In-plane stress of PdIrSiGe (Pm) as a function of biaxial strain in the (100) plane

Calculations with MACE-MPA-0 in MACE are carried out at several settings of biaxial strain in the (100) plane in order to determine where the in-plane stress of PdIrSiGe (Pm) reaches 4.9 GPa, within 0.6 GPa. Runs can be carried out at -2.4, -1.2, +1.2 and +2.4 % only.

The search begins at -1.2 %, where the result is -3.4 GPa. At this stage the result is too low. It is known that more stretching needs more tensile stress. The search therefore moves to +2.4 %, where the calculated value is 5.9 GPa. Since the results at -1.2 % and +2.4 % bracket the target, a run at the intermediate setting +1.2 % follows, yielding 3.1 GPa. For the neighbouring settings +1.2 % and +2.4 %, the calculated values enclose the target of 4.9 GPa. Neither is within the tolerance, so the search closes without a result. The closest value, 5.9 GPa, belongs to +2.4 %, and a linear estimate places the target near +2.0 %.